For W2Se3S (P3m1), the question is which biaxial strain in the (0001) plane yields a mean nearest-neighbour distance of 2.488 Å, within 0.001 Å. The answer is sought through PBE+D3(BJ) calculations performed with GPAW. The runs were restricted to -0.75, 0, +0.75 and +1.5 %, and no other settings can be evaluated.

At 0 %, the initial calculation yields 2.493 Å.

At this stage the result is too high. It is known that stretching a crystal usually moves its atoms apart. The search therefore moves to -0.75 %, where the value is 2.488 Å. The target is thereby reached within the tolerance, which ends the search after a total of two runs.